### The surface energy of TaNbO5 (P2_1/m) as a function of thickness of a film with (010) faces: locating a target value

At what thickness of a film with (010) faces does the surface energy of TaNbO5 (P2_1/m) reach 0.799 J/m², to within 0.004 J/m²? We answer this with MACE-MPA-0+D3(BJ) calculations in MACE 0.3.16. Calculations are available only at 3.8, 5.7, 7.7 and 9.6 Å, so the answer has to be one of these settings.

Starting at 5.7 Å, we find 0.787 J/m². We are below the target, but one result is not enough to fix the direction. A run at 9.6 Å gives 0.907 J/m². Between 5.7 Å and 9.6 Å the result must cross the target. At 7.7 Å, within that interval, we obtain 0.797 J/m². We have thus reached 0.799 J/m² within the tolerance, and the search finishes here.